**Which of the crystals of space group P4/mmm has the longitudinal speed of sound we want?**

Which of these 11 crystals of space group P4/mmm has a longitudinal speed of sound of 7.3 km/s, within 0.1 km/s? We calculate the longitudinal speed of sound for one candidate at a time, using LDA in SIESTA.

The table below lists the mean atomic mass of each candidate, which we already know.

```
candidate	mean atomic mass (u)
BaSrNb2O6	50.7
TaNbC2	74.5
TaNbSi2	82.5
RhW	143.4
ZrTaC2	74.0
GaInAs2	83.6
YAlAs2	66.4
Al2NiRu	53.4
FeNi	57.3
TaNbGe2	104.8
ZnPd	85.9
```

Earlier results for crystals of space group P4/mmm show that those with a higher mean atomic mass mostly have a lower longitudinal speed of sound. We use this to guide our choice.

1. For ZnPd, the first one we try, the longitudinal speed of sound is 5.0 km/s.
2. That is too low, so next we try a crystal with a lower mean atomic mass: BaSrNb2O6, whose mean atomic mass is 50.7 u. It gives 7.3 km/s.

This is the one we were after, with the target of 7.3 km/s met, and the search ends after two runs.